**Finding the biaxial strain in the (100) plane that gives HfSi2O6 (C222) a set density**

The task: find the biaxial strain in the (100) plane that gives HfSi2O6 (C222) a density of 3.675 g/cm³, within 0.006 g/cm³. We calculate with WC in SIESTA. We can run the calculation only at -2.4, -1.6, -0.8 and 0 %.

The search starts at 0 %, with a result of 3.598 g/cm³. Our current result is too low. Because stretching a crystal usually lowers its density, we choose −1.6 % next. That run gives 3.656 g/cm³.

Fit a straight line to the last two points. It predicts the target at about −2.12 %. At −2.4 %, the nearest setting, we obtain 3.688 g/cm³. Two neighbouring settings, −2.4 % and −1.6 %, enclose the target of 3.675 g/cm³. Still, both results miss the tolerance, and no setting lies between them. We take −2.4 % as the closest, at 3.688 g/cm³. The straight-line estimate for the target is about −2.07 %.